# Selecting from crystals with the cubic perovskite structure by density

Problem: find one of 14 crystals with the cubic perovskite structure with a density of 7.25 g/cm³, allowing 0.20 g/cm³. Calculations use TM in VASP, one candidate at a time. For all candidates, the mean atomic mass is available beforehand:

```
candidate	mean atomic mass (u)
BaZrO3	55.31
BaTiO3	46.64
SmAuO3	79.07
LuCuO3	57.30
BaTiS3	56.28
SmCuO3	52.38
ZrGeO3	42.37
HfGeO3	59.82
TiGeO3	33.70
SrTiO3	36.70
GeSiO3	29.74
KTaO3	53.61
YCuO3	40.09
LaCuO3	50.09
```

Among crystals with the cubic perovskite structure, a higher mean atomic mass mostly goes with a higher density, according to earlier results. The search uses this rule.

The first run concerns BaZrO3 and gives 6.17 g/cm³.

This is too low, so a crystal with a higher mean atomic mass is tried next: HfGeO3, whose mean atomic mass is 59.82 u. It gives 7.38 g/cm³.

The condition is satisfied, and the search is complete after two runs.